This search goes through 12 crystals of space group Amm2 to find one whose bulk modulus is 170.0 GPa, within 6.0 GPa. Candidates are run one at a time with MACE-MPA-0 in MACE 0.3.16.

We start from the volume per atom of the candidates, taken from earlier calculations and collected in the table below.

| candidate | volume per atom (Å³) |
|---|---|
| K2TaBiO6 | 14.498 |
| K2TaVO6 | 12.912 |
| FeCoP | 10.817 |
| Mg2ZnCdO4 | 14.010 |
| Ga2In2Sb3As | 31.384 |
| Ti3NiPd2Ge3 | 15.169 |
| MnFeNi3PdPt2 | 13.302 |
| Sr3CaZn2N4 | 18.693 |
| Ti5NiSi2B | 13.845 |
| Mn3Al2Re | 12.584 |
| Sc5HfFeSb2 | 21.697 |
| Ga2In2Sb3P | 30.443 |

Earlier results for crystals of space group Amm2 show that those with a larger volume per atom mostly have a lower bulk modulus. This guides which candidate to try next. Our first calculation, for K2TaVO6, gives a bulk modulus of 88.1 GPa. The result is below the target. We move to a crystal with a smaller volume per atom, FeCoP at 10.817 Å³, and obtain 197.9 GPa. From a straight line through the last two points, the target should lie near a volume per atom of 11.349 Å³. Among the remaining candidates, Mn3Al2Re (12.584 Å³) is closest, and it yields 170.3 GPa. That settles it after three runs: this crystal is the one we were looking for.